## Which biaxial strain in the (110) plane brings LiIn2Ru (Heusler) to the target volume per atom?

At which biaxial strain in the (110) plane does the volume per atom of LiIn2Ru (Heusler) come to 17.9 Å³, within 0.1 Å³? We answer this with PBE calculations in SIESTA. Calculations are only available at the following settings: 0, +1.5, +3 and +4.5 %.

The first run, at 0 %, gives 17.6 Å³. The value so far is too low. Since stretching a crystal usually gives it more volume, the next setting to try is +3 %, which gave 18.3 Å³. The linear estimate from the last two runs is about +1.3 %. The nearest setting we can use is +1.5 %, and it gives 18.0 Å³. This is close enough to the target of 17.9 Å³, and the search ends after three runs.